At which pressure does NaF (rock salt) attain a heat capacity at 300 K of 22.6 J/(K·mol of atoms), within 0.1 J/(K·mol of atoms)? PBEsol calculations in VASP address this. Within this study, simulations are restricted to 0, 1.5, 3, 4.5 and 6 GPa.

Starting from 1.5 GPa, the result is 23.2 J/(K·mol of atoms).
Above target after one run, the search continues at 3 GPa, with a result of 22.9 J/(K·mol of atoms).
Linear estimation from the last two points suggests about 4.5 GPa, so 4.5 GPa is run next, yielding 22.6 J/(K·mol of atoms).
Since this matches the target of 22.6 J/(K·mol of atoms) within the tolerance, no further runs are needed.